**Finding the pressure that gives Sc2GeTe2Se2 (R-3m) the wanted lattice parameter a**

At which pressure does Sc2GeTe2Se2 (R-3m) have a lattice parameter a of 3.7694 Å? We accept a deviation of 0.0080 Å. The calculations use PBE+D3(BJ) in VASP 6.6.1. Only the settings 0, 1, 2, 3 and 4 GPa can be used for the runs.

At 0 GPa, the first run gives 3.7845 Å.

So far the result is too high. We use a known fact here: pressure usually shortens the lattice parameters. This points to 1 GPa, which gives 3.7466 Å.

The target 3.7694 Å lies between the results for 0 GPa and 1 GPa. These two settings are neighbours. Neither result is within the tolerance. The closest is 0 GPa, with 3.7845 Å. A straight line between the two results reaches the target at about 0.4 GPa.